Using UPET 0.3.1 with PET-OMAD-S, runs at several values of the strain along [1-100] under uniaxial stress are made until the volume per atom of GaN (wurtzite) is within 0.01 Å³ of 11.52 Å³. Runs are available only at the following settings: -2.4, -1.2, 0, +1.2 and +2.4 %.

The first run, at 0 %, gives 11.38 Å³.
The value so far is too low. Since stretching a crystal usually gives it more volume, the next setting to try is +1.2 %, and it gives 11.45 Å³.
A linear estimate from the last two runs points to about +2.4 %. The run is made at +2.4 %, the nearest available setting, and yields 11.52 Å³.
This is close enough to 11.52 Å³, so no further runs are needed.